**Adjusting biaxial strain in the (0001) plane to reach a target volume per atom for Mg4TeSe3 (R3m)**

At which biaxial strain in the (0001) plane does the volume per atom of Mg4TeSe3 (R3m) reach 27.952 Å³, within 0.050 Å³? I answer this with PBE calculations in VASP 6.6.1. Only the following settings can be used for a run: -3, -2, -1 and 0 %.

At 0 %, the first calculation yields 28.654 Å³.

The value so far is too high. Since stretching a crystal usually gives it more volume, I moved to -1 %, which gave 28.298 Å³.

From the last two runs, a linear estimate gives roughly -2.0 %. I use -2 %, as close as the settings allow, and get 27.939 Å³.

This result is close enough to the target of 27.952 Å³, and I end the search after three runs.